Which share of Sb replaced by P gives GaSb (zinc blende) a lattice parameter a of 5.9464 Å within 0.0300 Å? Calculations with PBEsol in VASP answer this. No settings other than 0, 25, 50, 75 and 100 % can be run.

A first calculation at 0 % returns 6.1129 Å.

Since the first run, at the extreme setting, came out too high, the search can only move in one direction. 50 % comes next and gives 5.7741 Å.

A straight line through the last two results puts the target near 25 %. We run the nearest available setting, 25 %, and get 5.9423 Å.

That matches the target of 5.9464 Å within the tolerance, and the search stops here.

The table gives every run in the order of execution.

| share replaced (%) | a (Å) |
|---|---|
| 0 | 6.1129 |
| 50 | 5.7741 |
| 25 | 5.9423 |